## How to pick, from crystals that contain niobium, a crystal with a chosen maximum zone-centre phonon frequency without LO shift

Our question: among 12 crystals that contain niobium, which one has a maximum zone-centre phonon frequency without LO shift of 565 cm⁻¹, to within 30 cm⁻¹? Each candidate is calculated separately with PET-MAD-S 1.6 in UPET 0.3.1. The following table collects the volume per atom of each candidate from earlier calculations.

```
candidate	structure	volume per atom (Å³)
TiNbSi2	P-6m2	15.47
TaNbSb2O10	Pm	13.72
Nb7Mo	I4/mmm	17.89
ScNbH2	Pmmm	11.63
ScNbSi2	Pmn2_1	16.37
Ti2NbSi2Ge	P2/m	15.51
Ti2NbVN4	Cmmm	9.59
Ta3NbC2	C2/m	13.89
Ta2NbWS8	P-1	18.97
Hf3TaNb2C6	P-3m1	11.74
Ti2TaNbRu4	Pmmm	15.30
TiNbV2Si4	Pmm2	14.21
```

Earlier results for crystals that contain niobium show that those with a larger volume per atom mostly have a lower maximum zone-centre phonon frequency without LO shift. We can use this to guide our choice.

Starting with Ti2NbSi2Ge, we get a maximum zone-centre phonon frequency without LO shift of 374 cm⁻¹.

We are below the target, so we go to Ta3NbC2, whose volume per atom of 13.89 Å³ is smaller. This gives 674 cm⁻¹.

If the volume per atom and the result were linked by a straight line, the target would sit at about 14.48 Å³. We choose TiNbV2Si4, whose volume per atom of 14.21 Å³ is closest, and get 436 cm⁻¹.

The search is now finished, and it has not found the crystal we were after. From the rule behind the search and the values computed so far, the volume per atom should fall between 13.89 Å³ and 14.21 Å³. Checking the remaining candidates shows that none of them is in this range. The nearest result came from Ta3NbC2, at 674 cm⁻¹.